The question is which of 11 crystals that contain gallium reaches an effective electron mass of 0.10 mₑ, within 0.02 mₑ. I compute the candidates one by one with rSCAN in VASP. The calculations start from structures previously relaxed with PBE. For each candidate, the band gap is available from earlier calculations:

| candidate | structure | band gap (eV) |
|---|---|---|
| Sc2AlGaO6 | Cm | 3.32 |
| AlGaSbAs | R3m | 0.63 |
| GaInCu2O4 | P-3m1 | 0.66 |
| Al2Ga6P7N | Pm | 1.04 |
| GaIn2BN4 | Cm | 0.62 |
| GaInBi2O6 | R3 | 3.46 |
| ScGaN2 | P3m1 | 2.46 |
| Ga2SiO5 | Pnma | 3.80 |
| AlGa2Sb2P | Imm2 | 0.45 |
| GaIn2BiO6 | R3 | 2.01 |
| Lu2GaInO6 | P-6m2 | 2.60 |

Earlier results for crystals that contain gallium show that those with a larger band gap mostly have a larger effective electron mass. I used this to choose among the candidates.

1. The first candidate is GaInCu2O4, with an effective electron mass of 0.46 mₑ.
2. Too high, so next comes AlGa2Sb2P with a smaller band gap of 0.45 eV, giving 0.06 mₑ.
3. A linear estimate gives a band gap of about 0.47 eV. The nearest remaining candidate is GaIn2BN4 with 0.62 eV, and its result is 0.12 mₑ.

It matches the target of 0.10 mₑ, so the search ends with this crystal.